## How to search crystals that contain magnesium for a target maximum zone-centre phonon frequency without LO shift

Which of these 10 crystals that contain magnesium has a maximum zone-centre phonon frequency without LO shift of 693 cm⁻¹, to within 7 cm⁻¹? To find out, we calculate the maximum zone-centre phonon frequency without LO shift for one candidate at a time, using rigid-ion Morse in LAMMPS 22 Jul 2025.

The following table gives one value per candidate: its mean nearest-neighbour distance, as found in earlier calculations.

```
candidate   structure  mean nearest-neighbour distance (Å)
MgCoGeO4         Imma                               1.9162
Li2MgZrO4       I-4m2                               2.0898
Mg2Sc3AlO8       R-3m                               2.0008
MgSc4ZnO8       F-43m                               2.0569
CaMgTi2O6        Imm2                               1.9978
Mg4Zn3O7         Imm2                               2.0947
Mg4ZrSiO8        C2/m                               1.9239
Mg2ZnO3        I4/mmm                               2.0979
MgNiO2           C2/m                               2.1029
MgZr2O5          Cmcm                               2.0387
```

Let us use what is already known about crystals that contain magnesium. For these crystals, earlier results show that a larger mean nearest-neighbour distance mostly comes with a lower maximum zone-centre phonon frequency without LO shift, and this helps us decide which candidate to try.

The first candidate is Mg2ZnO3. Its maximum zone-centre phonon frequency without LO shift comes out as 653 cm⁻¹. Since the value is too low, a crystal with a smaller mean nearest-neighbour distance is chosen next. This is MgSc4ZnO8, with 2.0569 Å, and it gives 740 cm⁻¹. If we draw a straight line through the last two results, it reaches the target at a mean nearest-neighbour distance of roughly 2.0790 Å. The closest remaining candidate is Li2MgZrO4 (2.0898 Å), which gives 825 cm⁻¹. Against our expectation, Li2MgZrO4 lands further from the target. This reminds us that the mean nearest-neighbour distance is not the whole story. We carry on with the search. Since the value exceeds the target, the next candidate should have a larger mean nearest-neighbour distance. The calculation for Mg4Zn3O7, whose mean nearest-neighbour distance is 2.0947 Å, gives 694 cm⁻¹. Because this result is within the tolerance, this crystal is the one we were looking for.